### Searching crystals of three elements for a chosen maximum zone-centre phonon frequency without LO shift

The task is to find which of 17 crystals of three elements comes to a maximum zone-centre phonon frequency without LO shift of 839.1 cm⁻¹, allowing 20.0 cm⁻¹. The candidates are calculated with PBEsol in VASP 6.6.1, one at a time.

The mean nearest-neighbour distance of each candidate is already known from earlier calculations and is listed in the table below.

```
candidate  structure  mean nearest-neighbour distance (Å)
Ba3GeS4        Pm-3m                               3.0956
Hg4TeS3        P-4m2                               2.5939
TaInNi2      Heusler                               2.6413
In4AsP3         P3m1                               2.5586
KNaF2           R-3m                               2.4399
Si3GeC4         Pmm2                               1.8943
KSbF6          Fm-3m                               1.9952
LiGaTe2        I-42d                               2.6492
BaPbBr6         R-3m                               2.8254
Ca2BiCl         P3m1                               2.8831
LiGaS2          R-3m                               2.4916
RbAgS         P4/nmm                               2.8732
Mg3BiH3        Pm-3m                               2.6423
Mg5ZnSe6      P4/mmm                               2.6853
GaHgO2      P6_3/mmc                               2.0879
SmMn2Si2      I4/mmm                               2.4802
TaMoC2        P4/mmm                               2.1954
```

Earlier results for crystals of three elements show that those with a larger mean nearest-neighbour distance mostly have a lower value of the maximum zone-centre phonon frequency without LO shift. This was used to guide the choice of candidates.

The search starts with Ca2BiCl, which gives 234.4 cm⁻¹.

This is too low, so the next candidate has a smaller mean nearest-neighbour distance: Si3GeC4, with 1.8943 Å. It gives 848.4 cm⁻¹.

This matches the target of 839.1 cm⁻¹ within the tolerance, so the search among the crystals ends here.